We search for the biaxial strain in the (001) plane that sets the density of CsAu (CsCl type) to 7.753 g/cm³ within 0.007 g/cm³. Each run uses PBEsol in Quantum ESPRESSO 7.5. Calculations are available only at -1, -0.5, 0, +0.5 and +1 %.

We start at 0 %. This gives 7.676 g/cm³. The result to date is too low. The next step follows from the fact that stretching a crystal usually lowers its density. Setting −0.5 % gives 7.712 g/cm³. We draw a straight line through the last two results. It reaches the target at about −1.07 %. At −1 %, the nearest option, we obtain 7.748 g/cm³. This agrees with the target within the tolerance, and the search ends.